We searched 16 crystals that contain titanium for one with a bulk modulus of 22.2 GPa (within 5.0 GPa). Candidates were calculated one after another with PET-MAD-S 1.6 in UPET 0.3.1.

Values of volume per atom for all candidates were available from earlier calculations:

```
candidate,volume per atom (Å³)
TiAl2Rh (P3m1),15.349
Ti3Ru (Cmcm),15.705
Ti7NbS8 (P-6m2),15.023
Ti3Nb2N5 (R-3m),10.031
Ti8Si5Ge3 (P2/m),15.016
Zr3TiPt4Si4 (Pm),16.003
TiAl5Ru6 (Cmmm),13.455
TiZnI6 (R-3),33.804
ZrTiTa2Si3Ge (Pm),16.533
Hf3Ti5Si8 (Pm),15.657
TiGa6W (C2/m),14.937
TiAlCuW (F-43m),14.657
TiWCN (R3m),10.086
ZrTiN (Pmn2_1),14.200
Hf3Ti2MoN6 (P-62m),10.492
TiPN3 (Amm2),12.890
```

For crystals that contain titanium, earlier results indicated that the bulk modulus is mostly lower where the volume per atom is larger. The choice was guided by this.

1. The first candidate was TiGa6W, and its bulk modulus came out as 122.1 GPa.
2. This was too high, so a crystal with a larger volume per atom came next: ZrTiTa2Si3Ge, whose volume per atom is 16.533 Å³. It gave 147.5 GPa.
3. For ZrTiTa2Si3Ge, the value moved away from the target, which showed that the volume per atom was not the only factor. We carried on with the search. Since the result was too high, we chose TiZnI6, with a larger volume per atom (33.804 Å³). Its result was 24.6 GPa.

TiZnI6 gave 24.6 GPa, which met the target. That was three runs in total.